I looked for the volume per atom that brings the pressure of InH (CsCl type) to 1.7 GPa, within 0.1 GPa, using LDA in the unnamed code and trying one setting after another. Runs are possible only at 13.838, 13.935, 14.249 and 14.477 Å³, so that is the set of settings to choose from.

The first run, at 14.477 Å³, gave −0.7 GPa. The value so far was too low, and since a smaller volume means a higher pressure, the next setting had to lie on the side that corrects this. I chose 13.935 Å³, which gave 1.2 GPa. The last two runs, joined by a straight line, point to about 13.792 Å³. I ran the nearest setting available, 13.838 Å³, which came out at 1.6 GPa. Since this lies within the tolerance, the search was complete after three runs.